The question here is at which share of Si replaced by Sn the lattice parameter a of SiC (zinc blende) reaches 5.04 Å, within 0.03 Å, and we answer it with PET-OMAD-S calculations in UPET 0.3.1. We're limited here, because the only settings available for a run are 0, 25, 50, 75 and 100 %.

The first run is at 50 %, and it comes out at 4.69 Å. That is too low, and from a single run we can't tell which way to move, so the second run goes at 25 %. It gives 4.52 Å.

The last step moved us away from the target, so the next run is at 75 %, on the other side. It gives 4.86 Å. The last step helped but fell short, so the next run is at 100 %, further along. It gives 5.03 Å. This lands close enough to 5.04 Å, so we are done after four runs.